Using VASP with PBEsol, we search for the biaxial strain in the (001) plane at which the mean nearest-neighbour distance of GaSn11 (Cm) equals 2.9352 Å within 0.0030 Å. Calculations can only be run at the following settings: -2.4, -1.6, -0.8 and 0 %.

The first calculation is made at 0 % and gives 2.9765 Å. At this stage the value is too high. We know that stretching a crystal usually moves its atoms apart, so we move to -1.6 % and obtain 2.9366 Å. That is within the tolerance, so -1.6 % is the answer, with a value of 2.9366 Å.